Which of the point defects in crystals that contain nitrogen comes closest to the wanted maximum gap near the Fermi level

The goal is a maximum gap near the Fermi level of 1.7 eV, within 0.1 eV, among 10 point defects in crystals that contain nitrogen. The candidates are calculated one by one with r2SCAN in the unnamed plane-wave code. The table below collects the distance to the site's neighbours for every candidate, taken from earlier calculations.

| candidate | crystal structure | defect | mean distance to neighbours (Å) |
|---|---|---|---|
| SiGe5N8 | Pm | Ce-doped, cell of 28 atoms | 2.14 |
| YSc5In2N8 | R3m | S-doped, cell of 48 atoms | 2.51 |
| KCSN | Pbcm | P-doped, cell of 32 atoms | 1.59 |
| ScAl2GaN4 | Pm | Hf-doped, +3% biaxial strain in the (010) plane, cell of 32 atoms | 2.08 |
| MgSiN2 | Pna2_1 | B-doped, cell of 32 atoms | 1.61 |
| ScN | rock salt | Cd-doped, cell of 54 atoms | 2.37 |
| Y2ScAlN4 | R-3m | O-doped, cell of 32 atoms | 2.35 |
| LiGe2N3 | Cmc2_1 | In-doped, cell of 36 atoms | 2.09 |
| Ca2Mg4AsN3 | Cm | La-doped, cell of 30 atoms | 2.82 |
| PtN2 | Pa-3 | Sb-doped, cell of 48 atoms | 2.15 |

Since earlier results for point defects in crystals that contain nitrogen show that those with a larger distance to the site's neighbours mostly have a smaller maximum gap near the Fermi level, we let the distance to the site's neighbours guide which candidate comes next. The search begins with O-doped Y2ScAlN4, at 0.7 eV. Below target. The next choice is Hf-doped ScAl2GaN4, with a smaller distance to the site's neighbours of 2.08 Å. Its result is 2.9 eV. Fitting a straight line through the two most recent results gives a distance to the site's neighbours of about 2.23 Å, and the nearest remaining candidate, Sb-doped PtN2 at 2.15 Å, yields 1.3 eV. Because the result is too low, we choose In-doped LiGe2N3 next, whose distance to the site's neighbours of 2.09 Å is smaller. Its value is 2.2 eV. That is too high, so a crystal with a larger distance to the site's neighbours is next: Ce-doped SiGe5N8, whose distance to the site's neighbours is 2.14 Å. It gives 1.7 eV. That matches the target of 1.7 eV closely enough, and this crystal is the one the search was after.